## SrRu2PbO6 (I-42m): which biaxial strain in the (110) plane gave the volume per atom we were after

We used Quantum ESPRESSO with PBEsol to work out which biaxial strain in the (110) plane gave SrRu2PbO6 (I-42m) a volume per atom of 12.02 Å³, allowing 0.01 Å³ either way. Only the settings -1, -0.5, 0, +0.5 and +1 % are admissible for the calculations.

We started at 0 % and got 11.99 Å³.

Since stretching a crystal usually gives it more volume, and our value was too low, we went to +0.5 % next. It came out at 12.06 Å³.

We ran out of settings without a match. The neighbouring settings 0 % and +0.5 % bracketed 12.02 Å³, yet both results missed the tolerance. Of the two, 0 % came closest, at 11.99 Å³. Drawing a straight line between them put the target at roughly +0.21 %.